## The lattice parameter a of AgAuPd2 (C2/m) as a function of pressure

At what pressure would the lattice parameter a of AgAuPd2 (C2/m) reach 9.07 Å, within 0.01 Å? Calculations with EAM in LAMMPS 22 Jul 2025 were used to find out. Only a fixed set of settings was available for the simulations: 0, 5, 10 and 15 GPa.

The first run, at 0 GPa, gave 9.29 Å. With the current value too high, the search drew on a basic fact: pressure usually shortens the lattice parameters. Following it, the next run was made at 10 GPa and gave 9.13 Å. Drawing a straight line through the two latest results suggested about 13.8 GPa. The nearest setting, 15 GPa, gave 9.07 Å. The search stopped at 15 GPa, where the value of 9.07 Å met the target. It had taken three runs.